## Searching over the share of Ge replaced by C for a chosen density of Si7Ge3 (Imm2)

To find the share of Ge replaced by C at which the density of Si7Ge3 (Imm2) comes to 3.22 g/cm³ (within 0.02 g/cm³), I ran PBE calculations in GPAW. Keep in mind that calculations could only be done for 0, 33.3, 66.7 and 100 %.

The first run, at 66.7 %, gives 3.01 g/cm³. Since the value is too low and a single point gives no direction, I tried 100 % next, which gives 2.81 g/cm³. Drawing a straight line through the last two points puts the target near 32 %. At 33.3 %, the closest setting available, the result is 3.15 g/cm³. Still short of the target after a step the right way, so the run goes on to 0 %. It gives 3.21 g/cm³. That is within tolerance of the target, so the search stops here.

The full list of runs, kept in the order they were carried out, is below.

| share replaced (%) | density (g/cm³) |
|---|---|
| 66.7 | 3.01 |
| 100 | 2.81 |
| 33.3 | 3.15 |
| 0 | 3.21 |